Here the strain along [001] under uniaxial stress is varied until the minimum direct gap of RbNbO3 (Amm2) lies within 0.02 eV of 3.04 eV. Every run uses rev-vdW-DF2 and the program CP2K. Runs are available at -2.4, -1.2, 0, +1.2 and +2.4 % only, so the answer must be sought among these settings.

The opening run is made at 0 %, and it returns 3.09 eV. This is too high, and a single run cannot tell us which way to go, so a second run is made at +2.4 %. It gives 3.32 eV. The direction was wrong, so -2.4 %, on the opposite side, comes next, giving 2.85 eV. The target lies between the results at -2.4 % and 0 %, so the next run is at -1.2 %, between the two. It gives 2.98 eV. The search therefore ends without a setting that satisfies the tolerance. Settings -1.2 % and 0 % are neighbours and their results bracket 3.04 eV, yet both miss it by too much. The best we can offer is 0 %, with 3.09 eV, and a linear estimate puts the target at about -0.5 %.